**Setting the band gap of Ba2TlPCl2 (P-6m2) by adjusting the biaxial strain in the (0001) plane**

The target is a band gap of 0.46 eV for Ba2TlPCl2 (P-6m2), with a tolerance of 0.01 eV, and the setting to be varied is the biaxial strain in the (0001) plane. The calculations are done with MS2 in GPAW 26.7.0. Only the settings 0, +1.5, +3 and +4.5 % are available for the runs.

Starting at 0 %, the calculation returns 0.76 eV. With the first run at an extreme setting and its value too high, all remaining choices lay on one side. Of these, +1.5 % was taken next. Its result was 0.65 eV. A straight line through the last two results reaches the target at about +4.1 %. The nearest available setting is +4.5 %, which gives 0.46 eV. This is within the tolerance, and the search ends here after three runs.